We want to find the strain along [100] under uniaxial stress at which BaZn2As2 (Pnma) has a transverse strain of -0.470 %, give or take 0.080 %. To get there we run PET-OMAD-S+D3(BJ) calculations in UPET. Keep in mind that runs are possible only at -3, -1.5, +1.5 and +3 %, and at no other setting.

Starting at -1.5 %, we get 0.412 %.

The value so far is too high. We know that a crystal that is stretched in one direction usually shrinks across it, so the next setting should be on the side this points to. That is +1.5 %, and it gives -0.450 %.

Close enough, so no further runs are needed.